Can one of 16 crystals that contain nitrogen reach a minimum direct gap of 1.5 eV? A match within 0.1 eV counts. We test candidates one after another with G0W0@PBE, run in VASP 6.6.1. The structures themselves were not relaxed here. That was done before, with PBEsol.

One property is known from the start: the mean atomic mass. The table lists it for every candidate.

| candidate | structure | mean atomic mass (u) |
|---|---|---|
| Y2ScGaN4 | P-42m | 43.6 |
| GaInN2 | C2/m | 53.1 |
| Sr2BBrN2 | R-3m | 49.0 |
| ScAl2InN4 | P4mm | 33.7 |
| ScAlGa2N4 | P-42m | 33.4 |
| GaInB2N4 | Cm | 32.8 |
| MgGeN2 | R-3m | 31.2 |
| YSc2InN4 | Pmm2 | 43.7 |
| NaTaN2 | R-3m | 58.0 |
| Sr2ZnN2 | I4/mmm | 53.7 |
| YGa2InN4 | P3m1 | 49.9 |
| GaInN2 | P6_3mc | 53.1 |
| ScN | P6_3/mmc | 29.5 |
| YGa2InN4 | P2/m | 49.9 |
| Sc3AlN4 | P-6m2 | 27.2 |
| AlGaBN3 | P3m1 | 24.9 |

Earlier results give a useful hint, at least for crystals that contain nitrogen. The mean atomic masses and minimum direct gaps mostly move in opposite directions. So a candidate with a higher mean atomic mass likely has a smaller minimum direct gap.

We start with MgGeN2. The result is 4.1 eV. The result is above the target. We turn to a crystal with a higher mean atomic mass: GaInN2 (C2/m), at 53.1 u. Its result is 1.1 eV. The result is below the target. We turn to a crystal with a lower mean atomic mass: YGa2InN4 (P3m1), at 49.9 u. Its result is 1.5 eV. This crystal is the one that was sought, and the search stops.